Question: at which strain along [001] under uniaxial stress does the volume per atom of ZrTiMo2Si4 (Pmm2) reach 15.92 Å³, within 0.01 Å³? Answered with r2SCAN calculations in GPAW. Runs are limited to -2, -1, 0, +1 and +2 %.

The first run, at 0 %, gives 15.78 Å³.

The last result is too low, and stretching a crystal usually gives it more volume. The next run therefore uses +2 % and gives 15.92 Å³.

That lies close enough to the target of 15.92 Å³, and the search stops here after two runs.